At which strain along [110] under uniaxial stress does RuSi (P2_13) reach a band gap of 0.21 eV, within 0.01 eV? This is determined by calculations with GLLB-SC in GPAW 26.7.0. All structures had been relaxed beforehand using HSE06. The data set contains runs at 0, +0.8, +1.6 and +2.4 % and at no other settings.

The search starts at 0 %, which gives 0.28 eV. +0.8 % is run second. The first run used an extreme setting and gave too high a value, which leaves only settings on one side. The value for +0.8 % is 0.24 eV. A straight line through the last two runs reaches the target at about +1.40 %. The nearest available setting is +1.6 %, which gives 0.21 eV. That lies within the tolerance, so no further runs are made.